## K2PtF6 (P-3m1): gap between filled and empty levels against share of F replaced by O

The target is a gap between filled and empty levels of 0.297 eV for K2PtF6 (P-3m1), within 0.070 eV. The setting to vary is the share of F replaced by O. Each run uses PBEsol in GPAW 26.7.0. The available settings are 0, 5.56, 8.33 and 16.67 %, and no others.

The calculation at 8.33 % comes first. It gives 0.082 eV. Too low. One point cannot show the direction. We try 0 % and get 2.607 eV. Between 0 % and 8.33 % the target is crossed. The next setting is 5.56 %. It gives 0.256 eV. This meets the target 0.297 eV. No further runs are needed. Between the runs, the value would be exactly 0.297 eV at about 5.46 %.